We search for the share of N replaced by C that brings the lattice parameter a of Nb2N (P-31m) to 5.2576 Å. The tolerance is 0.0060 Å. All runs use PBEsol in GPAW. The runs are limited to 0, 33.3, 66.7 and 100 %.

The first run, at 66.7 %, gives 5.3393 Å. This is too high. One run does not show which way to go. A second run at 100 % gives 5.3783 Å.

The value moved away from the target. So we turn around and run at 0 %. The result is 5.2534 Å. The tolerance is met, so the search ends. It took three runs in total. By interpolation, the value would be exactly 5.2576 Å at about 3.3 %.